Which of the 16 crystals that contain tantalum has a volume per atom of 11.47 Å³? A result within 0.30 Å³ is accepted, and the volume per atom is obtained for each candidate separately from OFR2 calculations in VASP 6.6.1. Below, each candidate is listed together with its known mean atomic mass.

| candidate | structure | mean atomic mass (u) |
|---|---|---|
| TaNb | R-3m | 136.93 |
| TaP | I4_1md | 105.96 |
| Ta2Al3 | I4/mmm | 88.57 |
| TaNb7 | I4/mmm | 103.91 |
| TiTa2W | Heusler | 148.40 |
| Ta2Cu3 | I4/mmm | 110.51 |
| Ba2TaAsO6 | Fm-3m | 62.65 |
| LiTaO3 | R3c | 47.18 |
| Ti3TaAl2N2 | P3m1 | 50.82 |
| Ta2IrW | Heusler | 184.49 |
| ZrTaNb2N4 | P3m1 | 64.25 |
| TaN | rock salt | 97.48 |
| Ta2WMo | Heusler | 160.42 |
| Ba2ScTaO6 | Fm-3m | 59.66 |
| ScTa5 | P-62m | 158.28 |
| Ta7Ir | Pm-3 | 182.36 |

For crystals that contain tantalum, earlier results indicate that the volume per atom is mostly larger where the mean atomic mass is higher. This trend is used in choosing the next candidate.

The search is begun with Ta2IrW, for which 16.23 Å³ is obtained.

A value above the target calls for a crystal with a lower mean atomic mass. The choice falls on TaP (105.96 u), which yields 15.63 Å³.

As the result is too high, LiTaO3 is taken next, its mean atomic mass of 47.18 u being lower. The calculation gives 10.51 Å³.

From a linear estimate based on the last two results, the target should be met at a mean atomic mass near 58.20 u. The closest candidate left is Ba2ScTaO6, with 59.66 u, for which 13.82 Å³ is obtained.

If the last two results are joined by a straight line, the target corresponds to a mean atomic mass of roughly 50.80 u. Among those not yet calculated, Ti3TaAl2N2 (50.82 u) is nearest, and the result is 13.13 Å³.

On the basis of the results obtained and the rule used to guide the search, the required crystal is expected to have a mean atomic mass between 47.18 u and 50.82 u. None of the candidates not yet calculated falls within this interval. The closest value found is that of LiTaO3, 10.51 Å³, and the search is therefore ended after five runs.